Choice of the strain along [010] under uniaxial stress for a prescribed mean nearest-neighbour distance of Zn2As3I (C2/c)

At which strain along [010] under uniaxial stress does Zn2As3I (C2/c) attain a mean nearest-neighbour distance of 2.5195 Å (tolerance 0.0005 Å)? This is addressed with PBE+D3 calculations performed in CP2K 2026.2. Calculations are available only at the following settings: -1.5, -0.75, 0, +0.75 and +1.5 %.

The search starts at 0 %, giving 2.5244 Å. The result so far is too high. Given that stretching a crystal usually moves its atoms apart, -1.5 % is chosen next and yields 2.5196 Å. As this is within tolerance of the target value, no further runs are needed.